Problem: at which isotropic strain does the energy above the undeformed crystal of GaCuSe2 (chalcopyrite) reach 22 meV/atom, within 2 meV/atom? Calculations with PBE in the unnamed code answer this. Runs can be done only at -3, -2.25, -1.5 and −0.75 %.

The first run, at −3 %, gives 39 meV/atom.

So far the result is too high, and the energy rises as the crystal is deformed further. This points to −2.25 % as the next setting. It gives 21 meV/atom. That result is close enough to the target of 22 meV/atom, and the search stops after two runs.